At what share of Si replaced by Sn does the maximum zone-centre vibration frequency of SiC (wurtzite) reach 840.47 cm⁻¹, within 7.00 cm⁻¹? Calculations with PBEsol in the unnamed code answer the question. Runs were possible at a fixed set of values, namely 0, 33.3, 50, 83.3 and 100 %.

The first run, at 100 %, gives 639.71 cm⁻¹.

The first run sat at one end of the range of settings, and its result came out too low. That leaves settings on one side only. The next run, at 83.3 %, gives 737.71 cm⁻¹.

By a linear estimate, the target lies near 66 %. The next run uses the closest setting, 50 %. It returns 814.38 cm⁻¹.

Following a straight line through the last two points leads to about 39 %. The nearest setting on offer is 33.3 %, and it yields 823.66 cm⁻¹.

A straight line through the last two runs reaches the target at about 3 %. The nearest available setting is 0 %, which gives 840.40 cm⁻¹.

It lies within the tolerance of the target. No further run is needed.